For LaAlO3 (cubic perovskite), the share of La replaced by Lu is varied until the band gap comes within 0.020 eV of 3.703 eV, with each setting calculated in VASP at the r2SCAN+rVV10 level. The crystal structures used here had been relaxed beforehand with HSE06. Runs are possible at the following settings only: 0, 25, 50, 75 and 100 %.

A first calculation at 25 % yields 3.900 eV.

The result is too high, and one run does not show which way the setting should be changed. A second run is therefore made at 50 %, giving 3.758 eV.

The direction of the last step was correct, but its size was too small. A further step to 75 % gives 3.700 eV.

The search therefore ends, the target of 3.703 eV having been reached within the tolerance after three runs.